My aim was to find the thickness of a hydrogen-capped film with (110) faces for which the electron affinity of SiGe (zinc blende) comes to 3.21 eV with an accuracy of 0.03 eV. I did this with r2SCAN in GPAW. I could only run the calculations at 3.9, 5.9, 7.8 and 9.8 Å.

For a starting point I chose 9.8 Å. This gave 3.33 eV. I began with the extreme setting, but the value it gave was too high. All remaining settings lay on one side of it. With 7.8 Å I obtained 3.23 eV. Because this result is within the tolerance of the target, I did not need any further runs.